### Finding a target minimum direct gap within crystals of space group R3m that contain phosphorus

The task is to find, among 10 crystals of space group R3m that contain phosphorus, a crystal whose minimum direct gap is 1.571 eV, within 0.060 eV. Each candidate is calculated in turn with HSEsol as implemented in VASP. All structures used here were relaxed beforehand with PBE. The table below lists the known mean atomic mass of every candidate.

```
candidate  mean atomic mass (u)
Al2AsP                    39.96
Al5As4P                   46.56
Al4AsP3                   34.47
AlIn4P5                   64.11
SnPbP2                    96.96
Al5As3P2                  42.16
Ga2AsP                    61.34
BaYbPBr                  105.31
B2PN                      16.65
Al2SbP                    51.67
```

The choice of the next candidate follows a tendency seen in earlier results for crystals of space group R3m that contain phosphorus, where a higher mean atomic mass mostly goes with a smaller minimum direct gap.

We start with SnPbP2, which gives 1.449 eV.

With the result below the target, we continue with AlIn4P5, whose mean atomic mass is lower at 64.11 u. It gives 1.482 eV.

This is too low, so a crystal with a lower mean atomic mass comes next: Ga2AsP, whose mean atomic mass is 61.34 u. It gives 1.543 eV.

The search thus ends with this crystal, which meets the target within the tolerance.